Finding the biaxial strain in the (0001) plane that gives ScInO3 (R3c) a chosen volume per atom

For ScInO3 (R3c), a volume per atom of 12.059 Å³ is targeted, with a tolerance of 0.020 Å³. The biaxial strain in the (0001) plane is varied, and each setting is calculated with PET-OMAD-S in UPET. The search is restricted to -2, -1, 0, +1 and +2 %, since runs are possible at these settings alone.

The search begins at 0 %, which gives 12.165 Å³.

The value obtained so far was too high. It is known that stretching a crystal usually gives it more volume. The next run therefore used -1 %, on the side this points to. It gave 12.063 Å³. This result lies within the tolerance, so the search ends here.